# A worked search: density across crystals that contain selenium

Which of 13 crystals that contain selenium has a density of 4.518 g/cm³, to within 0.200 g/cm³? We calculate the density for one candidate at a time, using PBEsol in GPAW.

For every candidate we already know the mean atomic mass, as shown in the following table.

| candidate | structure | mean atomic mass (u) |
|---|---|---|
| Cu6TeSeS4 | P3m1 | 60 |
| HgPb2SeS2 | P3m1 | 126 |
| Li4SeS | R-3m | 23 |
| TaCu3Se4 | I-42m | 86 |
| NaBiSe2 | R3m | 97 |
| LiInSe2 | P-4m2 | 70 |
| In2CdSe4 | I-4 | 94 |
| MgSe | wurtzite | 52 |
| Zn2SeS | P6_3mc | 60 |
| BiSb3Te4Se2 | Cm | 124 |
| Zn3SeS2 | I-4m2 | 57 |
| Hg8SeS7 | P3m1 | 119 |
| AgSe | rock salt | 93 |

A helpful pattern from earlier results on crystals that contain selenium is that a higher mean atomic mass usually comes with a higher density. We follow it when choosing. The first candidate is HgPb2SeS2. Its density comes out as 8.518 g/cm³. Too high. Following the rule of thumb, we move to a lower mean atomic mass and try Zn3SeS2 (57 u), which gives 4.642 g/cm³. This is close enough, so this crystal is our answer after two runs.